Here we look for a crystal with a volume per atom of 24.24 Å³, within 0.70 Å³, among 12 crystals of four elements. One candidate at a time is calculated with LDA using VASP. We already know the mean atomic mass of all candidates. It is listed below.

| candidate | structure | mean atomic mass (u) |
|---|---|---|
| Nb3AlPtMo3 | Pmm2 | 99 |
| MgCdSeS | R3m | 62 |
| Al3Ga3Sb5P | P3m1 | 77 |
| ZrHfGe2O8 | I-4m2 | 45 |
| RbCuPb2Cl6 | P4/mmm | 78 |
| NaLaZr2O6 | Amm2 | 44 |
| SiGeN2O | Cm | 29 |
| Be2Cd2SeS3 | Pmm2 | 52 |
| Ba2CuBrO2 | R-3m | 75 |
| Fe2Co5Ni2Si | P4/mmm | 55 |
| HfNbV2N4 | P3m1 | 54 |
| Si2Ge2SnPb | Cm | 88 |

Among crystals of four elements, those with a higher mean atomic mass have mostly shown a larger volume per atom in earlier results. That rule guides the choice here.

First on the list is RbCuPb2Cl6, which gives a volume per atom of 31.23 Å³.

That is too high, so next is a crystal with a lower mean atomic mass: Fe2Co5Ni2Si, at 55 u. It gives 9.81 Å³.

Next, we draw a straight line through the last two results. It meets the target near a mean atomic mass of 70 u, so we take Ba2CuBrO2, the closest remaining candidate at 75 u, and get 24.91 Å³.

Here we have found the crystal we wanted, after three runs.